Looking through crystals that contain carbon for a crystal of the right band gap

The question is which of 11 crystals that contain carbon has a band gap of 3.3 eV, within 0.2 eV. The band gap is calculated for one candidate at a time with HSE06 in VASP. As a guide, the mean atomic mass of all candidates is listed here.

```
candidate,structure,mean atomic mass (u)
ZnP2C,I-42d,34.8
MgCN2,P6_3/mmc,16.1
Ca7MgC16,Fmmm,20.7
BeCN2,I-42d,12.3
Zn4PC4N7,P1,27.4
NaCN,Pmmn,16.3
Al4SeCN2,I-42m,28.4
Si6Ge5C,P31m,45.3
Zr2HfSiC4,P3m1,54.6
Si3CN4,Pm,19.0
SiC,P6_3mc,20.0
```

Earlier results show that, for crystals that contain carbon, those with a higher mean atomic mass mostly have a smaller band gap. The choice of candidates follows this. I started with NaCN, whose band gap comes out as 6.9 eV. That is too high, so the next candidate should have a higher mean atomic mass: Si6Ge5C, with 45.3 u. It gives 0.7 eV. Fitting a straight line to the last two results suggests a mean atomic mass of about 33.1 u. Among the remaining candidates, ZnP2C (34.8 u) is nearest, and it gives 1.6 eV. Since the result is too low, I moved to a crystal with a lower mean atomic mass, namely Ca7MgC16 (20.7 u), which gives 3.2 eV. This crystal matches the target within tolerance, which ends the search.